Which of 14 crystals of space group P-43m that contain selenium has a lattice parameter a of 6.28 Å, within 0.04 Å? The lattice parameter a is calculated for one candidate at a time with PBE in Quantum ESPRESSO.

Each candidate's mean atomic mass is available beforehand and is shown below.

```
candidate,mean atomic mass (u)
TaCu3Se4,85.9
Mg3ZnSe4,56.8
Hg4TeSe3,145.9
Zn4Se3O,64.3
Cd4Te3Se,113.9
Zn4SeS3,54.6
Cd4SeS3,78.1
ZnHg3Se4,122.9
Y4P2Se3,72.7
Zn3HgSe4,89.1
Cd4TeSe3,101.8
Zn4Te3Se,90.4
Zn4Se3S,66.3
Hg4Te3Se,158.0
```

Earlier results for crystals of space group P-43m that contain selenium show a tendency for the lattice parameter a to be larger when the mean atomic mass is higher. This is used to guide the selection. The first candidate is Zn4Se3S, with a lattice parameter a of 5.66 Å. With the result below the target, we continue with Cd4Te3Se, whose mean atomic mass is higher at 113.9 u. It gives 6.52 Å. The last two results define a straight line that reaches the target at a mean atomic mass of about 100.6 u. The nearest candidate still available is Cd4TeSe3, with 101.8 u, and its result is 6.31 Å. The search thus ends with this crystal, which meets the target within the tolerance.